For ZrW2MoN4 (P3m1), we look for the strain along [11-20] under uniaxial stress that gives a density of 12.00 g/cm³ within 0.01 g/cm³. Each run is a calculation with r2SCAN in VASP. The setup permits calculations at 0, +1, +2 and +3 %, and no other values can be chosen.

The run at +3 % serves as a starting point and gives 11.83 g/cm³.
Because the current value is too low and stretching a crystal usually lowers its density, the setting is moved accordingly. The run at +2 % gives 11.88 g/cm³.
The last two runs suggest, by a linear estimate, a setting of about −0.4 %. The closest one available is 0 %, and it yields 12.00 g/cm³.
This result lies within the tolerance of the target, and the search ends here.